# Matching a wanted density among crystals of two elements

Which of 12 crystals of two elements has a density of 8.82 g/cm³, within 0.30 g/cm³? I calculated the density with PBEsol in VASP 6.6.1, one candidate at a time. For every candidate, the mean atomic mass is already known:

```
candidate     structure  mean atomic mass (u)
AuGe2          fluorite                   114
CoRh            WC type                    81
Ir3Si2            P-3m1                   127
YPt3         Cu3Au type                   169
LaPd3        Cu3Au type                   115
Nb4N3            I4/mmm                    59
TaAg               Cmmm                   144
CoCu               P2/m                    61
Li5Y             P6/mmm                    21
Cu2Pt      antifluorite                   107
VNi3               Pmmn                    57
V3Ge         Cu3Au type                    56
```

Among crystals of two elements, earlier results suggest that a higher mean atomic mass mostly goes with a higher density. That gave me a way to choose.

I started with AuGe2, which gives 9.54 g/cm³. The value is too high, so the next candidate has a lower mean atomic mass: Cu2Pt, at 107 u, giving 11.48 g/cm³. That step with Cu2Pt took me further from the target, which shows that the mean atomic mass is not everything. The search goes on. Since the value is too high, I chose CoRh, with a mean atomic mass of 81 u, which is lower. The result is 10.95 g/cm³. The result is above the target, so I picked VNi3, whose mean atomic mass is lower at 57 u. It gives 8.75 g/cm³. That value is what I was looking for, so the search ends with this crystal.